# A crystal with the wanted refractive index among crystals that contain oxygen

Among 8 crystals that contain oxygen, I looked for one with a refractive index of 2.5, within 0.1, calculating one at a time with EV93 in VASP 6.6.1. Relaxation of the structures was done earlier, with r2SCAN.

I have listed the minimum direct gap for every candidate below, as known from earlier calculations.

| candidate | minimum direct gap (eV) |
|---|---|
| Ti2SiGeO8 (I-4m2) | 2.81 |
| Sr3Ta2O8 (R-3m) | 4.99 |
| LiLaO2 (P6_3/mmc) | 3.98 |
| Al2CuAgO4 (P-6m2) | 2.02 |
| ZnSnO3 (R3c) | 1.73 |
| SiGeSn2O8 (I-4m2) | 2.14 |
| AlAgO2 (P3m1) | 2.10 |
| CuAgBi2O4 (P-6m2) | 1.56 |

Among crystals that contain oxygen, a larger minimum direct gap has mostly gone with a lower refractive index in earlier results. That steered which candidate I picked next.

Starting with LiLaO2, I got a refractive index of 1.8. Too low, so I picked CuAgBi2O4, whose minimum direct gap of 1.56 eV is smaller. Its result was 2.5. This one fits, and the search ended after two runs.